**Finding the share of Si replaced by Al that gives Si (C2/m) the wanted lattice parameter a**

I want to know at which share of Si replaced by Al the lattice parameter a of Si (C2/m) comes to 13.83 Å, within 0.01 Å. To find out, I run r2SCAN calculations in the unnamed plane-wave code. I can only run the calculation at the following settings: 0, 2.08, 3.12 and 6.25 %.

A run at 2.08 % comes first, and it yields 13.87 Å. The value so far is too high, but I do not yet know which way to go. A second run at 6.25 % gives 13.90 Å. That moved the value away from the target, so I turn around and go to 0 %, which gives 13.84 Å. That is close enough to the target of 13.83 Å, and I stop after three runs.